For Si3Ge (C2), the task is to locate the biaxial strain in the (001) plane that gives a volume per atom of 21.527 Å³, with a tolerance of 0.060 Å³. The runs are done with Tersoff in LAMMPS 22 Jul 2025. It is worth keeping in mind that the runs are limited to a fixed set of settings, namely -4.5, -3, -1.5 and 0 %.

At -3 %, the starting point, the result is 21.092 Å³. Our current result is too low. We know from physics that stretching a crystal usually gives it more volume. This points to 0 % as the next setting, and the calculation gives 21.963 Å³. Drawing a straight line through the last two results, we expect the target near -1.5 %. We run the closest available setting, -1.5 %, and obtain 21.527 Å³. The result therefore meets the target of 21.527 Å³ within the tolerance, and we end the search.